### Ta6NbC7 (R-3m): the pressure for a given lattice parameter c

This search looks for the pressure that gives Ta6NbC7 (R-3m) a lattice parameter c of 53.301 Å ± 0.030 Å. The runs are made with PBEsol in VASP. Results can be obtained at 0, 3, 6, 9 and 12 GPa only.

At 0 GPa, the first calculation gives 53.876 Å. So far the value is too high. It is known that pressure usually shortens the lattice parameters. This points to 3 GPa as the next setting. The result is 53.720 Å. The linear estimate from the last two runs is about 11.1 GPa. The next run uses the nearest available setting, 12 GPa, and gives 53.288 Å. The result is close enough to the target. No further runs are needed.